Finding a target refractive index within crystals of the CsCl type

I look among 9 crystals of the CsCl type for one with a refractive index of 1.655 within 0.007, calculating each candidate in turn with PBE in VASP 6.6.1.

From earlier calculations, I already have the band gap for every candidate:

```
candidate	band gap (eV)
RbCl	4.758
RbF	5.888
CsI	3.669
AgCl	0.575
LiCl	4.415
KBr	3.869
CsBr	4.237
CsCl	4.997
NaCl	3.981
```

In earlier results for crystals of the CsCl type, the refractive index mostly falls as the band gap rises, so a larger band gap points to a lower refractive index. I picked candidates on that basis.

The first candidate is CsI, with a refractive index of 1.787. That is too high, so I take a crystal with a larger band gap next: LiCl, with 4.415 eV. It gives 1.764. To bring the value down, I pick CsCl, with a larger band gap (4.997 eV), and get 1.655. So this crystal is the one I was looking for, found after three runs.